## Identification of a crystal with a specified formation energy among crystals that contain aluminium

Which of 10 crystals that contain aluminium has a formation energy of −0.2795 eV/atom, within 0.0400 eV/atom? Candidates were calculated one at a time using PET-OMAD-S in UPET 0.3.1.

The table below records the mean nearest-neighbour distance of each candidate, as obtained in earlier calculations.

| candidate | structure | mean nearest-neighbour distance (Å) |
|---|---|---|
| Sc4Al2GaInN8 | P2/m | 2.14 |
| AlGa2N3 | P-3m1 | 2.07 |
| Li2AlAg | F-43m | 2.70 |
| Al2GaIn2As5 | R3m | 2.50 |
| GaAlAs2 | Pm | 2.45 |
| TiAlWC | P6_3mc | 2.26 |
| Al4Sb3As | I-42m | 2.55 |
| YAl2InN4 | Cm | 1.96 |
| Al2Cu3Ag3 | Pm | 2.63 |
| AlIn4BAs6 | P3m1 | 2.47 |

The candidates were ordered using a trend found in earlier results for crystals that contain aluminium: those with a larger mean nearest-neighbour distance mostly had a higher formation energy.

1. The initial candidate, GaAlAs2, yielded a formation energy of −0.3646 eV/atom.
2. Since the value fell short of the target, Al2GaIn2As5 was chosen for its larger mean nearest-neighbour distance of 2.50 Å. The result was −0.2890 eV/atom.

This crystal fulfilled the target, −0.2795 eV/atom, and the search ended after two runs.